The aim is to find the strain along [0001] under uniaxial stress at which the mean nearest-neighbour distance of TaMo2N3 (P-6m2) reaches 2.2080 Å, to within 0.0010 Å. This is answered with PET-OMat-S calculations in UPET. It should be borne in mind that the workflow permits runs at -2, -1, 0, +1 and +2 % alone.

Starting at 0 % yields 2.1962 Å.
The value so far is too low. Since stretching a crystal usually moves its atoms apart, the next setting lies on the side this indicates, and +2 % gives 2.2085 Å.
This is within tolerance of the target, so the search ends here.
Interpolation between the results puts the setting for exactly 2.2080 Å at approximately +1.92 %.